## Searching among films that contain gallium for a given ionisation energy

Which of 12 films that contain gallium has an ionisation energy of 5.102 eV, within 0.020 eV? To answer this, we calculate the ionisation energy of one candidate after another with PBEsol in VASP. The band gap of each candidate is known from earlier calculations and is listed in the following table.

```
candidate         crystal structure                   film  band gap (eV)
Ga3AsP2(11-20)                 P3m1                  3.9 Å            1.7
AlGa2N3(11-20)                 P3m1                  7.9 Å            1.7
AlGaIn2As3P(010)                 Cm                 10.3 Å            0.8
Sc3Ga2N5(001)                  C2/m                 14.8 Å            1.0
GaAl3N4(100)                 Pmn2_1                  4.7 Å            1.8
Al2GaInS6(010)                   Cm                  3.7 Å            1.4
ScAlGaN3(11-20)                P3m1                  6.4 Å            2.0
AlGaAsP(11-20)                    –  8 Å, P at the surface            1.1
TaGaO4(010)                    P2/c                 16.7 Å            3.3
Ga2AsN(100)                  Pmn2_1                  5.4 Å            0.9
AlGaS3(010)                    C2/m                  7.2 Å            1.1
AlGa2As3(11-20)                P3m1                  8.0 Å            1.0
```

Among films that contain gallium, a larger band gap has mostly gone together with a higher ionisation energy in earlier results. We use this tendency to choose among the candidates.

For GaAl3N4(100), the first candidate, the ionisation energy is found to be 5.481 eV.

This is too high, so a crystal with a smaller band gap is taken next: Al2GaInS6(010), with a band gap of 1.4 eV. It gives 5.617 eV.

The result for Al2GaInS6(010) has moved away from the target, contrary to the rule of thumb. Evidently the band gap is not all that determines the outcome. The search continues. As the result is too high, we proceed to Ga2AsN(100), whose band gap of 0.9 eV is smaller. The calculation gives 5.237 eV.

Too high a value calls for a smaller band gap. The next candidate is AlGaIn2As3P(010), at 0.8 eV, and it yields 5.104 eV.

The result matches the target of 5.102 eV within the tolerance, so this is the crystal we were looking for.